To find the pressure that gives Sb (Pm-3m) a density of 7.26 g/cm³ within 0.03 g/cm³, I ran a series of LDA calculations with CP2K 2026.2. I could run the calculations only at the following settings: 0, 1.5, 3, 4.5 and 6 GPa.

At 0 GPa, the first calculation yielded 7.09 g/cm³. It is known that pressure raises the density. Because the current value was too low, this pointed to 3 GPa as the next setting, and the run there gave 7.43 g/cm³.

A linear estimate from the last two results puts the target near 1.5 GPa. I used the closest available setting, 1.5 GPa, which gave 7.27 g/cm³. Since this value lies within the tolerance, no further runs were needed, and the search took three runs in total.